Aim: among 13 crystals of three elements, find one with a formation energy of -0.53 eV/atom, within 0.09 eV/atom. Candidates are calculated one by one with HSE06 in VASP 6.6.1. The mean nearest-neighbour distance of every candidate is already known from earlier calculations. The values are these.

```
candidate         structure  mean nearest-neighbour distance (Å)
Ba3PbO4                Amm2                                2.505
CsZnSb                P-6m2                                3.111
ScAlO3                 R-3c                                1.911
Ga3In2As5              Imm2                                2.490
GaAsO3                  R3m                                1.824
YCuO2              P6_3/mmc                                1.938
CdPbO3                  R-3                                2.158
KNbO3                  P4mm                                2.079
YAgO2              P6_3/mmc                                2.114
ZrIrSb         half-Heusler                                2.729
LuGaO3     cubic perovskite                                2.046
LaLuSe3                Pnma                                2.812
ZrIrAs         half-Heusler                                2.640
```

For crystals of three elements, earlier results link a larger mean nearest-neighbour distance with a higher formation energy in most cases. That trend steers the choice of candidate. The search starts with ScAlO3, whose formation energy comes out at -3.37 eV/atom. The result falls short. Choosing a larger mean nearest-neighbour distance leads to CsZnSb (3.111 Å), which gives -0.47 eV/atom. This crystal is the one sought. The search is complete after two runs.